For TiCu4S4 (I-42m), the pressure was sought at which the calculated mean nearest-neighbour distance equals 2.224 Å within 0.006 Å. All runs used LDA in VASP 6.6.1. At 0, 5, 10 and 20 GPa, and at no other setting, runs could be performed.

The search begins at 0 GPa, where the result is 2.262 Å.

Given that pressure usually brings the atoms closer together, and that the value so far is too high, the next setting is 5 GPa. It gives 2.220 Å.

That is close enough to 2.224 Å, and the search concludes after two runs.

Between the runs, interpolation gives about 4.52 GPa as the setting for exactly 2.224 Å.